### Search over share of Zn replaced by Ga for a set lattice parameter a of Zn2TeS (R3m)

Goal for Zn2TeS (R3m): find the share of Zn replaced by Ga that gives a lattice parameter a of 4.0765 Å, to within 0.0060 Å. Runs are done in Quantum ESPRESSO 7.5 at the PBEsol level. Calculations are limited to 0, 7.14, 12.5 and 25 %.

The first setting tried is 25 %, which gives 4.1624 Å. First run used the outermost setting, and the value was too high. That leaves settings on one side only. Next: 7.14 %, which gives 4.0786 Å. Close enough to 4.0765 Å. Stopped after two runs.